# Minimum direct gap of MgTe (wurtzite) as a function of shear strain between [11-20] and [1-100]

We determine, with LDA in GPAW, the shear strain between [11-20] and [1-100] at which MgTe (wurtzite) attains a minimum direct gap of 2.10 eV to within 0.01 eV. The underlying crystal structures were obtained by relaxation with r2SCAN. The accessible settings are restricted to 0, +1.5, +3 and +4.5 %.

The run at 0 % returns 2.12 eV.

The first run, at an extreme setting, gave a value too high, so only settings on one side remain. +3 % is next and gives 2.06 eV.

The linear estimate is about +1.0 %. Its nearest available setting, +1.5 %, returns 2.10 eV.

This is within tolerance, and the search ends.